Here's the question. At what share of Ni replaced by Pt does the lattice parameter a of AlNi3 (Cu3Au type) reach 3.59 Å, within 0.02 Å? We answer it with PBEsol calculations in the unnamed code. Runs are possible at 0, 16.7, 83.3 and 100 %. That's the full list.

We start at 0 %. That gives 3.52 Å. The first run used the extreme setting. Its value came out too low. That leaves one direction. We try 16.7 % and get 3.60 Å. That is inside the tolerance. We end the search after two runs. Between the runs, an interpolation puts exactly 3.59 Å near 14.6 %.